Which of the films with (11-20) faces has the electron affinity we want

Which of 10 films with (11-20) faces has an electron affinity of 4.406 eV, to within 0.100 eV? To find out, the electron affinity is calculated for one candidate at a time with HSE06@PBE in GPAW 26.7.0. Each structure had first been relaxed with LDA, a separate method from that used for the calculations themselves.

The table that follows sets out the band gap for each candidate, taken from earlier calculations.

```
candidate	crystal structure	film	band gap (eV)
CaZrO3(11-20)	P3m1	5.3 Å	4.92
Al2GaP3(11-20)	P3m1	9.6 Å	1.67
Zn2CdSe3(11-20)	P3m1	6.1 Å	2.77
Zn2SeS(11-20)	P3m1	5.8 Å	3.54
In3AsP2(11-20)	P3m1	6.2 Å	1.03
Ba2PCl(11-20)	R-3m	6.8 Å	1.23
NaCNO(11-20)	R3m	6.9 Å	5.93
GaAlN2(11-20)	P3m1	9.4 Å	3.72
Na2BrCl(11-20)	R-3m	15.9 Å	5.28
Al2AsP(11-20)	P3m1	9.8 Å	2.37
```

The choice is guided by what earlier results show for films with (11-20) faces: those with a larger band gap mostly have a smaller electron affinity.

The search opens with GaAlN2(11-20), and the result is 2.935 eV.

Since the value is below the target, a crystal with a smaller band gap comes next. Al2GaP3(11-20), whose band gap is 1.67 eV, yields 4.395 eV.

This is the crystal being sought, so the search ends here.